For H2C9S2I2N2 (P-1), I searched for the pressure that gives a minimum direct gap of 2.03 eV, within 0.02 eV. The runs used HSE06 in VASP. I took structures that had already been relaxed with r2SCAN+rVV10. I can only run it at 0, 2, 4 and 6 GPa.

At 4 GPa, the first result is 1.90 eV. The value is below the target. With a single run the direction is unclear, so I tried 0 GPa. That gives 2.23 eV. A linear estimate through the last two runs points to about 2.4 GPa. 2 GPa is the nearest setting available, and it gives 2.04 eV. That is close enough to the target of 2.03 eV, and I stopped there.